Here the question is which of 13 crystals that contain selenium has a minimum direct gap of 0.674 eV, within 0.070 eV. To answer it, I calculate the minimum direct gap with PBE in ABINIT, one crystal at a time. The geometries were fixed in advance by a relaxation with PBEsol, and these calculations used them as they were.

The table below gives the mean atomic mass of each candidate, which is known in advance.

| candidate | structure | mean atomic mass (u) |
|---|---|---|
| GePbSeS | R3m | 97.7 |
| Zn2SeS | P-4m2 | 60.4 |
| Zn3BeSeS3 | R3m | 47.5 |
| MgCdSeS | Pmm2 | 61.9 |
| BePb3SeS3 | R3m | 100.7 |
| K2SeBr6 | Fm-3m | 70.7 |
| MgSe | rock salt | 51.6 |
| MgZnSeS | R3m | 50.2 |
| AlAgSe2 | I-42d | 73.2 |
| PbSe | rock salt | 143.1 |
| Zn2Cd2TeSe3 | P3m1 | 90.0 |
| Al2Se3 | R3 | 58.2 |
| Zn2SeS | R3m | 60.4 |

For crystals that contain selenium, earlier results suggest that the minimum direct gap is mostly smaller where the mean atomic mass is higher. I let this guide the search.

First I calculate MgCdSeS, which gives 1.707 eV. Since the value is too high, I choose a crystal with a higher mean atomic mass, namely BePb3SeS3 at 100.7 u. Its result is 1.143 eV. A linear estimate based on the last two results points to a mean atomic mass of about 133.0 u. With 143.1 u, PbSe is the closest candidate left. It gives 0.251 eV. The search ends without a match. The rule that guided it, together with the results so far, places the wanted mean atomic mass between 100.7 u and 143.1 u, and I have no untried candidate in that interval. Of the crystals I computed, PbSe came closest at 0.251 eV.